Target: a minimum direct gap of 7.412 eV for BaF2 (fluorite), within 0.030 eV, set by pressure. Runs use PBEsol in GPAW. The choice of setting is restricted to 0, 2.5, 5, 7.5 and 10 GPa.

The search begins at 0 GPa, giving 6.821 eV.

The first run sat at one end of the settings and fell short of the target. Only one side is left to search, so 2.5 GPa comes next, with 6.998 eV.

A straight line through the last two runs reaches the target at about 8.3 GPa. The nearest available setting, 7.5 GPa, gives 7.286 eV.

A linear estimate from the last two runs puts the target near 9.7 GPa. The closest setting available is 10 GPa, which gives 7.407 eV.

The target 7.412 eV is met within the tolerance, which ends the search after four runs.

All runs described above, in order of execution:

| pressure (GPa) | minimum direct gap (eV) |
|---|---|
| 0 | 6.821 |
| 2.5 | 6.998 |
| 7.5 | 7.286 |
| 10 | 7.407 |